**Target volume per atom of NiSiGe (half-Heusler): search over the biaxial strain in the (001) plane**

At which biaxial strain in the (001) plane does NiSiGe (half-Heusler) reach a volume per atom of 13.91 Å³, within 0.03 Å³? This is answered with PET-MAD-S 1.6 calculations in UPET. Only the settings -2, -1, 0, +1 and +2 % are available for calculation.

The search starts at 0 %, which gives 14.06 Å³. The search has so far given a value that is too high. We used the fact that stretching a crystal usually gives it more volume to choose the next setting. That setting is -2 %. The result is 13.79 Å³. A straight line through the last two runs reaches the target at about -1.1 %. The nearest available setting is -1 %, which gives 13.92 Å³. The deviation from 13.91 Å³ is within the tolerance. In total, the search took three runs.